# A target minimum direct gap among crystals that contain silver

One of 8 crystals that contain silver is to be found whose minimum direct gap is 0.59 eV, to within 0.03 eV. SG4 calculations in VASP treat one candidate at a time. The formation energy of each candidate is known from earlier calculations and listed below.

```
candidate             formation energy (eV/atom)
AlAgSeS (I2_12_12_1)                      -0.599
LiAl2AgTe4 (I-4)                          -0.419
NaAl2AgTe4 (I-4)                          -0.372
AlAgSe2 (P-4m2)                           -0.493
AlAgS2 (P-4m2)                            -0.648
Al2CuAgTe4 (I-4)                          -0.236
Zn2GaAgTe4 (I-42m)                        -0.270
AlAgTe2 (P-4m2)                           -0.214
```

Earlier results for crystals that contain silver show that those with a higher formation energy mostly have a smaller minimum direct gap. This guides the choice. For AlAgSeS, the first candidate, the minimum direct gap is 1.52 eV. The result is above the target. A higher formation energy is needed, so Zn2GaAgTe4 (-0.270 eV/atom) comes next and gives 0.79 eV. Too high, so next a crystal with a higher formation energy: AlAgTe2, at -0.214 eV/atom. It gives 0.61 eV. This matches the target of 0.59 eV, so this crystal is the one sought. The search ends after three runs.